The aim is a maximum gap near the Fermi level of 3.77 eV for AlN (wurtzite), within 0.02 eV, by changing the share of N replaced by O. Each setting was calculated with PBEsol, using the unnamed code. Since the calculations can only be done at 0, 2.78, 4.17 and 6.25 %, the question really comes down to which of these settings gets closest.

The first run, at 4.17 %, gives 3.80 eV.

Too high so far. To see which way the value moves, a second run was made at 2.78 %, with the result 3.86 eV.

The direction was wrong, so the next setting lies on the other side: 6.25 %, with the result 3.72 eV.

No setting hits the target. The results for 4.17 % and 6.25 %, which are neighbours in the range, bracket 3.77 eV, but neither is within the tolerance. The closer of the two is 4.17 %, at 3.80 eV. A straight line between them reaches 3.77 eV at about 4.9 %.